The question considered here is the biaxial strain in the (0001) plane at which WTe2 (P6_3/mmc) attains a minimum direct gap of 0.846 eV, with a tolerance of 0.010 eV. Calculations with rev-vdW-DF2, carried out in Quantum ESPRESSO, are used to answer it. Calculations are available only at 0, +0.8, +1.6 and +2.4 %.

Initially, a run is made at 0 %. It returns 1.005 eV.
A value that is too high at the very edge of the range leaves only one direction open. Accordingly, +0.8 % is tried next, with a result of 0.924 eV.
A straight line through the two most recent results suggests the target near +1.57 %. The closest available setting is at +1.6 %, and there the value is 0.851 eV.
The result meets the target of 0.846 eV within the tolerance, so the search stops after three runs.